My goal was to find, among 10 crystals that contain tantalum, one whose formation energy comes to -0.7571 eV/atom within 0.1000 eV/atom. I ran PBE calculations in VASP 6.6.1 for one candidate at a time. These are the candidates, each with its known mean atomic mass:

```
candidate	structure	mean atomic mass (u)
Ta3NbBi4	C2	184.0
TiTa2NbC4	R3m	68.8
TaNb2V2N5	R3m	53.9
TaSe4	P4/mcc	99.4
TaNb3C2N2	Pmm2	64.0
TaB	rock salt	95.9
Sc3TaO7	Cmmm	38.9
Y3TaO7	Cmmm	50.9
TaNbGa6	Cmmm	86.5
Zr4HfTa2N7	C2/m	71.7
```

Among crystals that contain tantalum, a higher mean atomic mass has mostly gone with a higher formation energy in earlier results. I let that steer which candidate to try.

First up was Sc3TaO7, at -3.1677 eV/atom. That was too low. I tried TaSe4 next, with a mean atomic mass of 99.4 u, which is higher, and found -0.4985 eV/atom. Joining the last two results with a straight line, I expected the target at a mean atomic mass of roughly 93.5 u. So I took TaB (95.9 u) and got -0.6550 eV/atom. The result exceeded the target, and a candidate with a lower mean atomic mass was chosen, TaNbGa6 at 86.5 u. This gave -0.2330 eV/atom. The result for TaNbGa6 moved away from the target, against the rule of thumb, so the mean atomic mass clearly isn't all that counts. I carried on with the search. We need a lower value and turn to TiTa2NbC4, with a lower mean atomic mass of 68.8 u. It returns -0.7226 eV/atom. That makes this the crystal I was after, matching -0.7571 eV/atom closely enough.